Finding the thickness of a hydrogen-capped film with (10-10) faces that gives SiC (wurtzite) a target ionisation energy

For SiC (wurtzite), find the thickness of a hydrogen-capped film with (10-10) faces that gives an ionisation energy of 5.502 eV, to within 0.004 eV. You compute each setting with HSE06@PBE in GPAW. The structures come from an earlier relaxation with PBE, not with the method used here. Only the settings 5.4, 10.7, 16.1 and 21.4 Å are available for runs.

A first calculation at 10.7 Å gives 5.548 eV. That is too high, and one run does not show which way to go, so the second run uses 5.4 Å. It gives 5.692 eV. The direction was wrong. A run at 16.1 Å, on the opposite side, gives 5.512 eV. The value moved toward the target but did not reach it. You continue to 21.4 Å and get 5.501 eV. The value is within the tolerance, and the search ends after four runs.